**Dependence of the volume per atom of YIn3 (Cu3Au type) on biaxial strain in the (001) plane**

For YIn3 (Cu3Au type), the biaxial strain in the (001) plane was sought at which the volume per atom equalled 23.27 Å³ to within 0.02 Å³. The volume per atom was calculated with LDA using CP2K 2026.2. Only the settings 0, +0.5, +1 and +1.5 % were accessible to the calculations.

Starting at 0 %, the calculation gave a value of 22.97 Å³. The current value was too low, and because stretching a crystal usually gives it more volume, the search turned to the side this implied. At +1 % the result was 23.27 Å³. This value satisfied the tolerance set for the target, and the search finished after two runs in total.